Which of 15 crystals of space group F-43m has a density of 2.20 g/cm³, within 0.40 g/cm³? The density is calculated with MACE-MPA-0 in MACE, one candidate at a time.

Known values of mean atomic mass for the candidates are listed below.

| candidate | mean atomic mass (u) |
|---|---|
| MnAgPtSn | 119 |
| HfGeO4 | 53 |
| InAgAu2 | 154 |
| BaZrNbPbO6 | 62 |
| CaYMg4 | 38 |
| CuAgAuSn | 122 |
| SiSnSe4 | 77 |
| MgIn4HgS8 | 67 |
| Li2CuSb | 50 |
| ScNbIr6B | 145 |
| MnAgPtGe | 108 |
| CaFePbBiO6 | 61 |
| CaZnRh4O8 | 46 |
| BaHfAl4 | 71 |
| CaLiPb2 | 115 |

For crystals of space group F-43m, earlier results indicate that the density is mostly higher where the mean atomic mass is higher. This serves as a guide. For the first candidate, CaFePbBiO6, the calculated density is 7.33 g/cm³. To bring the value down, a candidate with a lower mean atomic mass is taken: CaYMg4, at 38 u. The result is 2.31 g/cm³. This crystal fulfils the condition. The search ends after two runs.